Among 11 crystals of space group P3m1, we search for one whose effective hole mass is 1.02 mₑ within 0.04 mₑ. The candidates are calculated one by one with r2SCAN+rVV10, using VASP.

The table below gives the band gap for each candidate, taken from earlier calculations.

```
candidate	band gap (eV)
PbSnS2	0.874
YScAlN3	0.695
Mo2TeSeS2	0.580
GeBiSb3Te7	0.435
Al3Sb2As	0.815
GeBi2Sb2Se7	0.405
WMoTe2Se2	0.854
W2MoTe6	0.936
Hf5Se7S3	0.711
GeBiSb3Se7	0.314
Al3B5P2N6	0.315
```

In crystals of space group P3m1, as earlier results show, the effective hole mass is mostly larger when the band gap is larger. This served as our guide in the search. For YScAlN3, the first candidate, the calculated effective hole mass is 0.43 mₑ. The last result falls short, so we go to W2MoTe6, where the band gap is larger (0.936 eV). The calculation gives 1.31 mₑ. A linear estimate from the last two results gives a band gap of about 0.857 eV. The closest remaining candidate is WMoTe2Se2, at 0.854 eV. It gives 1.05 mₑ. This is within the tolerance of the target value, so this crystal is the one we wanted and no further candidates need to be checked.